Mean nearest-neighbour distance of Ga3AlAs4 (P3m1) as a function of strain along [0001] under uniaxial stress: locating a target value

For Ga3AlAs4 (P3m1), the strain along [0001] under uniaxial stress is sought at which the mean nearest-neighbour distance equals 2.463 Å within 0.001 Å. The search uses GFN1-xTB as implemented in tblite. Calculations can be run only at the following settings: -1.5, -0.75, 0, +0.75 and +1.5 %.

Run one is made at +0.75 % and gives 2.472 Å. The value so far is too high. Since stretching a crystal usually moves its atoms apart, the next setting lies on the side this indicates, and -0.75 % gives 2.462 Å. That lies within tolerance of the target of 2.463 Å, and the search stops after two runs. An interpolation between runs places the exact value of 2.463 Å at around -0.600 %.